**Looking through films with (001) faces for the work function we are after**

Among 9 films with (001) faces, which one has a work function close to 3.30 eV? We accept anything within 0.04 eV. Each run is a PBEsol calculation in GPAW.

We start from what earlier calculations give us. That is the mean nearest-neighbour distance of every candidate, listed below.

| candidate | crystal structure | film | mean nearest-neighbour distance (Å) |
|---|---|---|---|
| VC(001) | rock salt | 8.2 Å | 1.985 |
| HfC(001) | rock salt | 11.6 Å | 2.265 |
| Ga4Ni3(001) | C2/m | 13.7 Å | 2.381 |
| Sr5Ga2Si8(001) | – | 8 Å, Ga at the surface | 2.663 |
| YP(001) | rock salt | 8.4 Å | 2.760 |
| YPt(001) | Pnma | 11.0 Å | 2.803 |
| Cu6Ag(001) | C2/m | 17.2 Å | 2.507 |
| CoP(001) | – | 11 Å, P at the surface | 2.183 |
| NiPdGe(001) | P4/nmm | 18.6 Å | 2.408 |

For films with (001) faces, a larger mean nearest-neighbour distance mostly goes with a smaller work function. That is what earlier results show. So it guides which candidate we pick. Take CoP(001) first. It gives 5.08 eV. The value is above the target. Next comes a crystal with a larger mean nearest-neighbour distance: YPt(001), at 2.803 Å. Its result is 3.32 eV. That is close enough to the target. This crystal is the one, and it took two runs to find.